### Selecting from crystals of space group P-42m that contain nitrogen by maximum zone-centre phonon frequency without LO shift

The aim is to find, among 8 crystals of space group P-42m that contain nitrogen, a crystal whose maximum zone-centre phonon frequency without LO shift is 914 cm⁻¹ to within 3 cm⁻¹. Candidates are calculated one after another using PET-OMAD-S+D3(BJ) in UPET. The mean nearest-neighbour distance of each candidate is known from earlier calculations and is listed below.

| candidate | mean nearest-neighbour distance (Å) |
|---|---|
| Al2GaInN4 | 1.9343 |
| ScAl2InN4 | 1.9562 |
| YScAl2N4 | 1.9821 |
| YAl2GaN4 | 1.9585 |
| GaInB2N4 | 1.7347 |
| Y2GaInN4 | 2.0713 |
| ScAl2GaN4 | 1.9252 |
| Sc2GaInN4 | 2.0174 |

Earlier results for crystals of space group P-42m that contain nitrogen show that those with a larger mean nearest-neighbour distance mostly have a lower maximum zone-centre phonon frequency without LO shift. This relation guides the choice of the next candidate.

1. Calculation begins with ScAl2InN4, which gives 672 cm⁻¹.
2. The value lies below the target. Moving to a smaller mean nearest-neighbour distance, the next choice is GaInB2N4 (mean nearest-neighbour distance: 1.7347 Å), with the result 915 cm⁻¹.

The search concludes with GaInB2N4, which gives 915 cm⁻¹. In all, two runs were made.